Calculations with PET-OMAD-S in UPET were made, one candidate at a time, to find which of 11 crystals that contain gallium reached a lattice thermal conductivity at 300 K of 22 W/(m K), within 1 W/(m K).

Earlier calculations had provided the transverse speed of sound for every candidate. These values are given in the following table.

| candidate | structure | transverse speed of sound (km/s) |
|---|---|---|
| AlGa3Bi2As2 | Cmm2 | 2.00 |
| GaAlN2 | P-4m2 | 4.74 |
| AlGa4Sb5 | I-4m2 | 2.25 |
| AlGa3InP5 | R3m | 3.17 |
| AlGa2Sb3 | I-4m2 | 2.31 |
| AlGa2As3 | I-4m2 | 2.78 |
| Ga5SbAs4 | Imm2 | 2.60 |
| AlGa2P3 | I-4m2 | 3.52 |
| Ga2In5As7 | R3m | 2.19 |
| Al2GaSb3 | P3m1 | 2.44 |
| Ga2In5N7 | R3m | 2.91 |

The choice was guided by earlier results for crystals that contain gallium, in which a higher transverse speed of sound mostly went with a higher lattice thermal conductivity at 300 K.

First, AlGa2Sb3 was calculated, with a result of 28 W/(m K). The value exceeded the target, and Ga2In5As7, whose transverse speed of sound of 2.19 km/s was lower, was calculated next. It gave 11 W/(m K). The result was too low. A candidate with a higher transverse speed of sound was therefore chosen, AlGa4Sb5 at 2.25 km/s, and it gave 23 W/(m K). The search therefore ended with this crystal, which came within the tolerance of the target.